At which biaxial strain in the (0001) plane does the density of MgZnTe2 (P3m1) reach 4.663 g/cm³, within 0.010 g/cm³? This is determined by calculations with LDA in SIESTA. No settings other than -2.4, -1.2, 0, +1.2 and +2.4 % can be run.

The first run is made at 0 %. Result: 4.730 g/cm³. Result so far: too high. It is known that stretching a crystal usually lowers its density. Accordingly, +2.4 % was run next and gave 4.593 g/cm³. The last two runs, joined by a straight line, put the target near +1.2 %. At +1.2 %, the nearest available setting, 4.660 g/cm³ is obtained. The value is within the tolerance, and the search was stopped here, after three runs.